# Which of the crystals that contain copper has the wanted minimum direct gap

Which of these 9 crystals that contain copper reaches a minimum direct gap of 2.3 eV, to within 0.1 eV? Candidates were calculated one by one, PBE in FLEUR. Structures were not relaxed at this level but taken from an LDA relaxation.

For guidance, the known mean atomic mass of every candidate is listed below.

```
candidate,mean atomic mass (u)
AlCuSeS (R3m),50.4
AlInCu2O4 (C2/m),41.6
InCuO2 (P6_3/mmc),52.6
CuScO2 (P6_3/mmc),35.1
AlCuO2 (P6_3/mmc),30.6
CuAuO (Cmme),92.2
Cu2Se (Pn-3m),68.7
GaCuO2 (P6_3/mmc),41.3
GaInCu2O4 (P2/m),47.0
```

The choice is guided by earlier results for crystals that contain copper, where a higher mean atomic mass mostly came with a smaller minimum direct gap.

1. The calculated minimum direct gap of Cu2Se, the first candidate, is 1.7 eV.
2. Below target, so the next candidate has a lower mean atomic mass: AlCuSeS at 50.4 u. It gives 0.3 eV.
3. Contrary to the rule of thumb, AlCuSeS lands further from the target, so more than mean atomic mass matters. Since the value is too low, a lower mean atomic mass is needed. CuScO2, with 35.1 u, gives 2.3 eV.

That is close enough to 2.3 eV to be within the tolerance, so this crystal is the one sought.